The question for MgSe (zinc blende) is which volume per atom puts its band gap at 4.16 eV, allowing 0.02 eV either way. We find out with PBE0 calculations in VASP. Only the settings 24.6, 26.17, 26.291, 26.693 and 27.217 Å³ were available for the calculations.

We start at 24.6 Å³, which gives 4.65 eV.

With the first run at an extreme setting and its value too high, every remaining setting lies on one side of it. Of these, we take 26.17 Å³ next, and it gives 4.34 eV.

A linear estimate from the last two runs puts the target near 27.08 Å³, so we run at 27.217 Å³, the closest setting available, and get 4.16 eV.

The result is within the tolerance, so the search is complete after three runs in total.